### Screening films with (100) faces that contain oxygen by ionisation energy

The aim is to find, among 8 films with (100) faces that contain oxygen, one with an ionisation energy of 6.1 eV to within 0.1 eV. Each candidate was calculated in turn with r2SCAN in the unnamed plane-wave code.

Previous calculations provide the mean nearest-neighbour distance for every candidate, listed below.

```
candidate         crystal structure                    film  mean nearest-neighbour distance (Å)
SnSiO4(100)                     I-4                   7.9 Å                                1.672
YTaO4(100)                     P2_1                   5.1 Å                                1.968
Lu2Si3N4O3(100)             P-42_1m                   3.8 Å                                1.762
KLaHf2O6(100)                 I-42m                   5.7 Å                                2.097
TiSiO4(100)                    Cmmm                   6.3 Å                                1.748
ScPO4(100)                      I-4                   8.6 Å                                1.589
LaBiTeO2(100)                  I4mm                   6.1 Å                                2.448
Zr5Ti5S2O18(100)                  –  10 Å, S at the surface                                1.959
```

Among earlier results for films with (100) faces that contain oxygen, those with a larger mean nearest-neighbour distance mostly have a lower ionisation energy, which guides the choice here. For LaBiTeO2(100), the first candidate, the ionisation energy is 4.6 eV. The result is below the target, so we moved to KLaHf2O6(100), whose mean nearest-neighbour distance is smaller at 2.097 Å. It gives 5.5 eV. A straight line through the last two results puts the target at a mean nearest-neighbour distance of about 1.863 Å. Of those left, Zr5Ti5S2O18(100) comes nearest (1.959 Å), and it gives 7.5 eV. From the last two runs, a linear estimate points to a mean nearest-neighbour distance of about 2.056 Å. YTaO4(100), with 1.968 Å, is closest among the rest and yields 7.0 eV. The search ends without a match. Judging by the results so far and the rule that guided the search, the crystal sought should have a mean nearest-neighbour distance between 1.968 Å and 2.097 Å, but none of the untried candidates falls within that range. The closest result was that of KLaHf2O6(100), at 5.5 eV.